We search 10 crystals of space group P6_3/mmc for a minimum direct gap of 4.1 eV, allowing a tolerance of 0.1 eV. Each candidate is treated individually with GPAW 26.7.0 at the rSCAN level.

The table below lists the previously known mean atomic mass of each candidate.

| candidate | mean atomic mass (u) |
|---|---|
| AlN | 20.5 |
| Na3Sb | 47.7 |
| Ge | 72.6 |
| Si | 28.1 |
| YGaO3 | 41.3 |
| GaInO3 | 46.5 |
| C | 12.0 |
| LuGaO3 | 58.5 |
| ScN | 29.5 |
| Li3Sb | 35.6 |

Earlier results for crystals of space group P6_3/mmc show that those with a higher mean atomic mass mostly have a smaller minimum direct gap. This tendency guides the choice of candidates.

The first candidate is Si, with a calculated minimum direct gap of 1.4 eV.

With the result too low, C is selected for its lower mean atomic mass (12.0 u). Its calculated value is 5.2 eV.

A linear estimate places the target at a mean atomic mass of about 16.7 u. Among the candidates still available, AlN (20.5 u) lies nearest and returns 4.1 eV.

Accordingly, this is the crystal in question, and the search ends here.